Calculations with G0W0@PBEsol in VASP 6.6.1 search 10 crystals of space group Pmm2 for a minimum direct gap of 5.5 eV, within 0.2 eV, one candidate at a time. Before these calculations, the crystal structures had been relaxed with PBEsol.

The table below lists the mean atomic mass of each candidate, which is already known.

\begin{tabular}{lr}
\hline
candidate & mean atomic mass (u) \\
\hline
TiSnPb2O6 & 68 \\
GaInAsP & 73 \\
SrCaPI & 71 \\
AlInSbP & 74 \\
AlInSbAs & 85 \\
ZrHfTi2O8 & 41 \\
Sr2ZrSnO6 & 48 \\
ZrSnPb2O6 & 72 \\
Ca2ZrSnO6 & 39 \\
MgZnO2 & 30 \\
\hline
\end{tabular}

For crystals of space group Pmm2, earlier results link a higher mean atomic mass to a smaller minimum direct gap in most cases, and the search relies on this link.

First in line is ZrSnPb2O6, with a calculated minimum direct gap of 3.8 eV. Too low, so we pick a crystal with a lower mean atomic mass. The choice is Sr2ZrSnO6, at 48 u, which gives 5.5 eV. The search therefore ends with this crystal, after two runs.